Which of 12 crystals of space group I4/mmm has a maximum zone-centre phonon frequency without LO shift of 434.0 cm⁻¹, to within 20.0 cm⁻¹? We calculate the maximum zone-centre phonon frequency without LO shift with PBEsol in GPAW, one candidate at a time. The bulk modulus of each candidate is known from earlier calculations and is listed below.

```
candidate	bulk modulus (GPa)
WSi2	233
V2Ga	172
NbMo2	246
Ag3IBr2	52
TaMo2	257
Cs5Sr2Sb3	15
TiMo2	209
Zr2VN3	250
TaRe2	326
Ti3MoC4	298
CaAl2	43
K5Sr2Bi3	15
```

For crystals of space group I4/mmm, earlier results suggest that bulk modulus and maximum zone-centre phonon frequency without LO shift mostly rise together. A candidate with a higher bulk modulus is therefore likely to have a higher maximum zone-centre phonon frequency without LO shift, and we choose accordingly. The search opens with CaAl2. Its maximum zone-centre phonon frequency without LO shift is 266.7 cm⁻¹. The result is below the target. We therefore try V2Ga, with a higher bulk modulus of 172 GPa, and obtain 267.8 cm⁻¹. We fall short of the target, so the next candidate is Zr2VN3, with a higher bulk modulus of 250 GPa. Its result is 656.2 cm⁻¹. The last two results, joined by a straight line, reach the target at a bulk modulus of roughly 205 GPa. TiMo2, with 209 GPa, is the nearest candidate left, and its result is 263.8 cm⁻¹. Joining the last two results by a straight line, we expect the target at a bulk modulus near 227 GPa. The closest remaining candidate is WSi2 (233 GPa), which gives 447.8 cm⁻¹. This is the crystal we were looking for, and the search ends here after five runs.